The question is which of 12 crystals of space group C2/m that contain oxygen has a volume per atom of 14.80 Å³, within 0.20 Å³. I answer it by calculating the candidates one after another with r2SCAN in the unnamed code.

The candidates are listed below with their known values of mean atomic mass.

| candidate | mean atomic mass (u) |
|---|---|
| ZnGeO3 | 37.20 |
| Al2NiCu3O6 | 33.27 |
| CuCrO2 | 36.88 |
| ScIn2Cu3O6 | 46.77 |
| ZrO2 | 41.07 |
| NbInO4 | 45.29 |
| In3Cu5O4 | 60.52 |
| Y2ScCu3O6 | 42.45 |
| Cd2P2O7 | 36.25 |
| Sr2Nb2O7 | 43.00 |
| AlInCu2O4 | 41.61 |
| Si3CO8 | 18.69 |

Earlier results for crystals of space group C2/m that contain oxygen indicate that the volume per atom tends to be larger when the mean atomic mass is higher, so I chose candidates with this in mind. Starting with Si3CO8, I get 7.64 Å³ for the volume per atom. The value is too low. So the next pick is Sr2Nb2O7, whose mean atomic mass is higher, at 43.00 u. It gives 17.84 Å³. Drawing a straight line through the two latest results suggests a mean atomic mass of roughly 35.75 u. The closest remaining crystal is Cd2P2O7, at 36.25 u, which yields 12.48 Å³. A straight line through the last two results puts the target at a mean atomic mass of about 39.17 u. Of the remaining candidates, ZrO2 comes nearest (41.07 u), and it gives 14.85 Å³. With this result, I have found the crystal I was looking for, after four runs.